For SiO2 (rutile), the task is to tune the strain along [001] under uniaxial stress until the density is 4.117 g/cm³ to within 0.004 g/cm³. The calculations were done with MACE-MPA-0 in MACE. The calculations can only be done at -3, -1.5, 0, +1.5 and +3 %. Any answer has to come from that set.

The first run, at 0 %, gives 4.095 g/cm³. The current value is too low, and stretching a crystal usually lowers its density. That makes -3 % the sensible next step. It gave 4.135 g/cm³. A straight line through the last two runs hits the target at about -1.7 %. The nearest setting available is -1.5 %, which gives 4.115 g/cm³. This one is inside the tolerance, which ends the search.